Finding a target effective electron mass among crystals that contain cadmium

Using VASP with PBEsol, we calculate the effective electron mass of 8 crystals that contain cadmium one at a time, until one reaches 0.140 mₑ within 0.010 mₑ. All structures had first been relaxed with PBE, and the calculations were then done on those structures.

Earlier calculations provide the minimum direct gap of every candidate, which we collect here.

| candidate | minimum direct gap (eV) |
|---|---|
| ZnCdSiO4 (Pmma) | 1.039 |
| ZnCdGeO4 (Pmma) | 0.613 |
| ZnCdSnO4 (Pmma) | 0.414 |
| CdPbS2 (P3m1) | 1.791 |
| MgCd3O4 (P-43m) | 0.394 |
| CsCdIF2 (Pmmm) | 2.128 |
| BeCd2Se2S (Imm2) | 0.985 |
| NbVZnCdO7 (P1) | 2.807 |

To choose among the candidates, we use a trend seen in earlier results for crystals that contain cadmium: those with a larger minimum direct gap mostly show a larger effective electron mass.

1. For MgCd3O4, the first crystal we calculate, the effective electron mass is 0.098 mₑ.
2. This is too low, so we turn to a crystal with a larger minimum direct gap: ZnCdSnO4, whose minimum direct gap is 0.414 eV. It gives 0.135 mₑ.

That matches the target of 0.140 mₑ, so this is the crystal we wanted, and the search is complete after two runs.